Calculations with MACE-MPA-0 in MACE 0.3.16 were used to find the strain along [11-20] under uniaxial stress at which the volume per atom of AlGaAsN (P3m1) is 16.096 Å³, within 0.010 Å³. The setting can only take the values -1.2, 0, +1.2 and +2.4 %.

I began at 0 % and got 16.180 Å³.

Current result: too high. Stretching a crystal usually gives it more volume, so the correction points one way, and -1.2 % is the next run. It gives 16.096 Å³. The target was 16.096 Å³, and this result is within the tolerance, which ends the search.